The question is which thickness of a film with (100) faces brings the minimum direct gap of YSc2InN4 (I4/mmm) to 0.900 eV, within 0.008 eV. Runs with PBEsol in VASP 6.6.1 are used to find it. The calculations are available only at the following settings: 4.6, 7, 9.3 and 11.6 Å.

The first run, at 9.3 Å, gives 0.914 eV. The value exceeds the target. A second setting, 4.6 Å, is tried to see how the result responds. It gives 1.193 eV. The result moved away from the target. The search therefore turns to 11.6 Å, on the opposite side, which gives 0.895 eV. This value is within the tolerance. The search ends after three runs.